### The biaxial strain in the (10-10) plane needed for a chosen band gap in GaN (wurtzite)

Target: a band gap of 1.83 eV for GaN (wurtzite), with a tolerance of 0.03 eV. We vary the biaxial strain in the (10-10) plane and calculate each case with r2SCAN in the unnamed plane-wave code. Any run has to use one of 0, +1, +2 and +3 %. Settings in between are not available.

The first calculation is at +2 %, and it gives 2.00 eV. Too high, and with a single point the direction is unclear. A second run at 0 % gives 2.35 eV.

Drawing a line through the last two points puts the target near +3.0 %. We take +3 %, the closest option, and get 1.83 eV. That is inside the tolerance. No further runs are needed.